**How to search crystals that contain boron for a target minimum direct gap**

We have 12 crystals that contain boron, and we want to find one with a minimum direct gap of 0.8 eV, within 0.1 eV. The minimum direct gap is calculated with r2SCAN in VASP, one candidate at a time. Before these calculations, the crystal structures had been relaxed with rev-vdW-DF2.

We already know the mean atomic mass of every candidate. It is shown in the table below.

```
candidate,mean atomic mass (u)
ScBN2 (Cm),20.9
AlBN2 (Cm),16.5
BP (P-6m2),20.9
InBN2 (Amm2),38.4
BN (R3m),12.4
AlBN2 (Amm2),16.5
AlB3N4 (P-6m2),14.4
AlBN2 (Pmm2),16.5
BN (P6_3/mmc),12.4
Ga2B2AsN3 (P-6m2),34.8
Al3B5P8 (Pmm2),23.9
AlBN2 (Pmmn),16.5
```

Let us use what is already known about crystals that contain boron. For these crystals, earlier results show that a higher mean atomic mass mostly comes with a smaller minimum direct gap, and this helps us decide which candidate to try.

To begin, we calculate ScBN2 and obtain a minimum direct gap of 1.5 eV.

Since the value exceeds the target, the next candidate should have a higher mean atomic mass. The calculation for Al3B5P8, whose mean atomic mass is 23.9 u, gives 1.3 eV.

To bring the value down, a crystal with a higher mean atomic mass is needed. Ga2B2AsN3, with a mean atomic mass of 34.8 u, gives 0.9 eV.

That is within the tolerance, which means we have found the crystal we wanted.